The goal is a mean nearest-neighbour distance of 2.0603 Å, within 0.0400 Å, among 11 crystals of three elements. We calculate candidates one by one with PBEsol in VASP 6.6.1.

The known mean atomic mass of every candidate appears in the following table.

```
candidate           mean atomic mass (u)
Ga6AsP5 (P-4m2)                    54.01
MoSiO4 (Cmmm)                      31.34
Mg3CdS4 (P3m1)                     39.20
CoNi2Pd (P2/m)                     70.68
Na2LiPb (F-43m)                    65.03
Cu2PbO2 (I4_1/amd)                 73.26
V5MoN6 (P-6m2)                     36.23
TbYGa4 (P6/mmm)                    87.79
HfMoO4 (P2_1/c)                    56.41
Zn6Se5S (C2/m)                     68.27
CdAg2Sn (F-43m)                   111.72
```

The choice of candidates follows earlier results for crystals of three elements, in which those with a higher mean atomic mass mostly show a larger mean nearest-neighbour distance.

1. We start with CoNi2Pd, which gives 2.5314 Å.
2. Too high, so we pick Mg3CdS4, with a lower mean atomic mass of 39.20 u, and get 2.4555 Å.
3. This is too high, so we move to a crystal with a lower mean atomic mass: MoSiO4, with 31.34 u. It gives 1.8104 Å.
4. Fitting a straight line to the last two results gives about 34.38 u for the mean atomic mass. The closest candidate left is V5MoN6 (36.23 u), which yields 2.0564 Å.

That makes this crystal the one we want, and we stop here.